Finding the pressure at which CO2 (P6_222) reaches a target minimum direct gap

At what pressure is the minimum direct gap of CO2 (P6_222) 6.592 eV, to within 0.007 eV? We find out with PBEsol calculations in the unnamed plane-wave code. Runs are possible only at 0, 3, 6, 9 and 12 GPa.

Starting at 12 GPa, the calculation returns 6.606 eV. The first run sits at an end of the available range, and its value is too high. This leaves settings on one side only. The next run uses 9 GPa and gives 6.570 eV. The search ends without a match. The target of 6.592 eV lies between the results for 9 GPa and 12 GPa, two neighbouring settings, yet both miss by more than the tolerance. 12 GPa comes closest and gives 6.606 eV. Linear interpolation puts the target at about 10.8 GPa.